We search for the pressure at which the lattice parameter c of Zr (hcp) equals 5.068 Å within 0.003 Å, using LDA in SIESTA 5.4.2. Runs can only be done at 0, 2, 4 and 8 GPa. Nothing in between is available.

The first run, at 0 GPa, gives 5.088 Å.

We know that pressure usually shortens the lattice parameters. With the value so far too high, the next setting to try is 2 GPa. It gives 5.068 Å.

The target of 5.068 Å is met within the tolerance, and the search finishes after two runs.